The question addressed here is at which biaxial strain in the (110) plane the density of Co5Pd (P4/mmm) comes to 10.083 g/cm³, allowing a deviation of 0.020 g/cm³. Calculations with PBEsol, run in VASP, are used to answer it. The settings available for runs are -1.5, 0, +1.5 and +3 %, and each run uses exactly one of them.

The search begins at 0 %, where the result is 9.951 g/cm³.

The value so far was too low, and since stretching a crystal usually lowers its density, the search moved to -1.5 %, which gave 10.083 g/cm³.

As this lies within the tolerance of the target, the search ended at this point.